# Search among crystals that contain hafnium by band gap

Calculations with revPBE in SIESTA, done for one candidate at a time, are used to find which of 9 crystals that contain hafnium has a band gap of 4.032 eV, within 0.200 eV. Structural relaxation preceded the calculations and was done with PBEsol.

The mean atomic mass, already known, is listed for each candidate below.

| candidate | structure | mean atomic mass (u) |
|---|---|---|
| HfSiO4 | P4/nbm | 45 |
| Zr3HfO8 | Pmm2 | 48 |
| HfGe2N4 | R3m | 54 |
| ZrHfTi2O8 | I-4 | 41 |
| Hf2TiC3 | P-3m1 | 73 |
| HfSn3O8 | Cm | 55 |
| Zr2Hf3C5 | R-3m | 78 |
| Hf3Fe6Sn2C | P-3m1 | 93 |
| HfN | rock salt | 96 |

For crystals that contain hafnium, earlier results point to a trend: a higher mean atomic mass mostly comes with a smaller band gap. The choice of candidates follows it. For Hf3Fe6Sn2C, the first candidate, the result is 0.000 eV. Since the result is too low, the next candidate has a lower mean atomic mass. Zr3HfO8, with 48 u, gives 4.128 eV. With this crystal found, the search is complete after two runs.